Search over biaxial strain in the (0001) plane for the wanted band gap of SiC (P6_3mc)

This part of the work searches over biaxial strain in the (0001) plane for SiC (P6_3mc) until its band gap matches 1.733 eV to within 0.020 eV, using PBEsol calculations in GPAW with local orbitals. For the geometry, we relied on structures relaxed earlier with PBE. The available settings are 0, +1.5, +3 and +4.5 %, and nothing in between can be run.

At 0 %, the starting point, the result is 2.173 eV. A value that is too high from the very end of the range narrows things down to one side. Our next run therefore used +1.5 %, and it returned 2.089 eV. The value moved toward the target but fell short, so the next run is further along, at +3 %, giving 1.898 eV. From the last two points, a straight line hits the target at roughly +4.3 %. The closest setting on offer is +4.5 %, with a result of 1.729 eV. That is within the tolerance, so the search ends here after four runs.